Among 10 crystals of two elements, we seek a band gap of 3.1 eV, allowing a deviation of 0.1 eV. Calculations with HSEsol in VASP 6.6.1 proceed one candidate at a time. Before these calculations, we relax the crystal structures with PBE.

The following table lists the mean atomic mass of each candidate, which is known beforehand.

| candidate | structure | mean atomic mass (u) |
|---|---|---|
| SiGe | P-3m1 | 50.4 |
| In2O3 | R-3c | 55.5 |
| NbAs | NiAs type | 83.9 |
| Sr2Si | Pnma | 67.8 |
| NbTe4 | P4/mcc | 120.7 |
| AlSb | Immm | 74.4 |
| TiTe | NiAs type | 87.7 |
| Na2O | Pnma | 20.7 |
| Si7Ge | P-43m | 33.7 |
| SiO2 | Fd-3m | 20.0 |

The choice of the next candidate follows a trend seen in earlier results for crystals of two elements: a higher mean atomic mass mostly comes with a smaller band gap. A first calculation, for AlSb, returns 0.0 eV. The value lies below the target. We therefore choose Si7Ge, with a lower mean atomic mass of 33.7 u, and obtain 0.9 eV. Too low a value calls for a lower mean atomic mass. With 20.0 u, SiO2 fits, and its calculation yields 7.2 eV. From a linear estimate through the last two points, the target requires a mean atomic mass near 28.9 u. The nearest remaining candidate is Na2O, at 20.7 u, which gives 3.1 eV. This crystal matches the target 3.1 eV and ends the search after four runs.